Here we ask which of 17 films with (110) faces that contain platinum comes within 0.070 eV of a work function of 3.447 eV. Calculations with PBEsol in VASP 6.6.1 are run for one candidate after another.

From earlier calculations, we already know the mean nearest-neighbour distance of each candidate. The table below lists these values.

```
candidate,crystal structure,film,mean nearest-neighbour distance (Å)
Fe3CoNiPt(110),P4mm,7.5 Å,2.4139
NiPtSiGe(110),P4mm,7.1 Å,2.3598
Co3Pt2Si4(110),–,"11 Å, Pt at the surface",2.2741
Al3CoPtIr(110),P4mm,4.1 Å,2.4426
LiLu2Pt(110),Heusler,7.2 Å,2.8727
SrPdPtAs2(110),P4/nmm,4.4 Å,2.5907
AlNiPt(110),–,"8 Å, Ni at the surface",2.4193
CoPt(110),–,"11 Å, Pt at the surface",2.5611
AlPt(110),CsCl type,4.3 Å,2.5993
Co2CuPt(110),Pmmm,6.3 Å,2.4606
Zr2CuPt(110),P4/mmm,7.0 Å,2.7652
FePt(110),P4/mmm,7.6 Å,2.6100
Sc2ZnPt(110),–,"9 Å, Sc at the surface",2.7074
AlCo2Pt(110),–,"8 Å, Pt at the surface",2.4537
Nb2PtRu(110),P4/mmm,4.0 Å,2.6078
FeCoNiPt(110),Pmm2,6.3 Å,2.4738
CoNiPdPt(110),P4mm,7.5 Å,2.5200
```

Earlier results for films with (110) faces that contain platinum show that those with a larger mean nearest-neighbour distance mostly have a smaller work function. We use this to guide the choice among the candidates.

The first candidate is SrPdPtAs2(110), and its work function comes out at 3.817 eV.

That is too high, so next we take a crystal with a larger mean nearest-neighbour distance: Sc2ZnPt(110), whose mean nearest-neighbour distance is 2.7074 Å. It gives 3.710 eV.

We are too high, which points to a crystal with a larger mean nearest-neighbour distance. With 2.7652 Å, Zr2CuPt(110) fits, and it gives 3.900 eV.

With Zr2CuPt(110) we ended up further from the target, contrary to the rule of thumb. Clearly mean nearest-neighbour distance does not decide everything, and we continue. We are too high, which points to a crystal with a larger mean nearest-neighbour distance. With 2.8727 Å, LiLu2Pt(110) fits, and it gives 3.485 eV.

With that, this crystal meets the target of 3.447 eV, and no further candidates need checking.